Search among crystals of space group P-4m2 that contain arsenic for a prescribed bulk modulus

PBE+D3(BJ) calculations in CP2K are used to identify, among 9 crystals of space group P-4m2 that contain arsenic, a crystal whose bulk modulus equals 91.8 GPa within 2.0 GPa. One candidate is calculated at a time. Below, the candidates are given with the mean nearest-neighbour distance known from earlier calculations.

| candidate | mean nearest-neighbour distance (Å) |
|---|---|
| AlBAs2 | 2.2187 |
| AlInAs2 | 2.5157 |
| In2AsP | 2.5910 |
| InBAs2 | 2.2832 |
| In2SbAs | 2.7178 |
| CdSnAs2 | 2.6419 |
| Al4As3P | 2.4253 |
| Al2SbAs | 2.5287 |
| B2SbAs | 2.1387 |

Earlier results for crystals of space group P-4m2 that contain arsenic show that a larger mean nearest-neighbour distance mostly goes with a lower bulk modulus, and this trend is used to guide the choice of candidates. For In2SbAs, chosen as the starting candidate, the bulk modulus is found to be 46.8 GPa. Since this result is too low, a crystal with a smaller mean nearest-neighbour distance is selected next: InBAs2, with 2.2832 Å, which gives 76.2 GPa. A smaller mean nearest-neighbour distance is sought next because the value is too low, and B2SbAs, with a mean nearest-neighbour distance of 2.1387 Å, gives 115.9 GPa. A linear estimate from the last two results puts the target near a mean nearest-neighbour distance of 2.2264 Å. The nearest remaining candidate, AlBAs2, with 2.2187 Å, yields 91.3 GPa. This crystal is therefore the one sought, and the search was ended after four runs.